### Finding the biaxial strain in the (001) plane that gives ZrHfN2 (P4/mmm) a chosen maximum zone-centre phonon frequency without LO shift

At which biaxial strain in the (001) plane does the maximum zone-centre phonon frequency without LO shift of ZrHfN2 (P4/mmm) come to 506.7 cm⁻¹, within 0.9 cm⁻¹? We determine this with PBE in SIESTA 5.4.2. Calculations are possible at 0, +1, +2 and +3 % and at no intermediate or further settings.

At 0 %, the first run yields 495.9 cm⁻¹.

A first result below the target at the outermost setting leaves only one direction open. The search therefore turns to +1 % and finds 501.3 cm⁻¹.

Drawing a straight line through the last two results, we expect the target at about +2.0 %. The nearest setting, +2 %, yields 507.3 cm⁻¹.

The value falls within the tolerance, and the search concludes here.